### Adjustment of pressure to reach a set lattice parameter c for AlGa3P4 (R3m)

Calculations with PBE in VASP were used to find at which pressure the lattice parameter c of AlGa3P4 (R3m) came to 74.951 Å, within 0.080 Å. The available settings were limited to 0, 1.5, 3, 4.5 and 6 GPa, and no runs were made at other values.

The search began at 0 GPa, where the calculation gave 76.252 Å. The value so far was too high. Since pressure usually shortens the lattice parameters, the next run used 1.5 GPa, which gave 75.786 Å. From the last two runs, a linear estimate placed the target at roughly 4.2 GPa. The nearest setting available was 4.5 GPa, which gave 74.958 Å. The target of 74.951 Å was thereby met within the tolerance, and the search ended after three runs.